# A screen of crystals that contain zinc for a chosen band gap

Among 12 crystals that contain zinc, we look for a band gap of 0.45 eV, give or take 0.08 eV. The candidates are calculated one after another using LDA in GPAW. Structural relaxation was done in a separate step with r2SCAN, ahead of these calculations.

The table below gives the known mean atomic mass of each candidate.

```
candidate,mean atomic mass (u)
Zn3CdO4 (Amm2),46.6
Zn6Bi3As (R-3m),109.4
ZnCdPb2As4 (I-4),111.5
ZnCd3S4 (P-43m),66.4
MgZn2O3 (P-3m1),33.8
HfZn2SiO6 (P2_1/c),43.3
ZnSe (P6_3mc),72.2
MgZn2Se3 (P3m1),65.3
Zn2BeHg3S6 (Cm),77.8
ZnCdTe2 (P3m1),108.2
MgZn3O4 (Cc),35.6
Zn3HgTe2S2 (P3m1),89.5
```

In earlier results for crystals that contain zinc, mean atomic mass and band gap mostly move in opposite directions: a higher mean atomic mass tends to mean a smaller band gap.

1. First up is ZnCdPb2As4. Its band gap is 0.00 eV.
2. With the result below the target, the next choice is ZnCdTe2, which has a lower mean atomic mass of 108.2 u. Its result is 0.49 eV.

That meets the target of 0.45 eV, and this crystal is the one we were after.